### Which of the crystals of four elements has the wanted band gap

There are 13 crystals of four elements to choose from. We want one whose band gap is 2.6 eV, to within 0.2 eV. The band gap is calculated for each candidate in turn, with ABINIT at the PBEsol level.

Earlier calculations give the volume per atom of each candidate. The table below lists them.

```
candidate,volume per atom (Å³)
In3AgAs2Se2 (P-4m2),27.8
InCuNF (P3m1),15.2
KLaTi2O6 (I-42m),11.7
CuBiNF (P3m1),16.7
TaSiSnC (Pmm2),16.5
KScTi2O6 (I-42m),10.8
AlGaSbAs (R3m),25.7
Ga2Sb2AsP3 (Pm),25.8
YScH6O6 (P-6),7.9
SnPb2SeS2 (P-3m1),25.9
Ca2YTaF12 (C222),13.0
AlGa2InO6 (R3),10.1
Al2InSb2As (I-4m2),28.6
```

In earlier results for crystals of four elements, candidates whose volume per atom is larger mostly have a band gap that is smaller. We rely on this when choosing.

1. Candidate 1 is KScTi2O6. It gives 2.1 eV.
2. Too low. We move to a smaller volume per atom and try YScH6O6 (7.9 Å³). The result is 4.1 eV.
3. A straight line through the last two results puts the target at a volume per atom of about 10.1 Å³. Of the remaining candidates, AlGa2InO6 comes nearest (10.1 Å³). It gives 2.7 eV.

This crystal meets the target of 2.6 eV within the tolerance. We stop here, after three runs.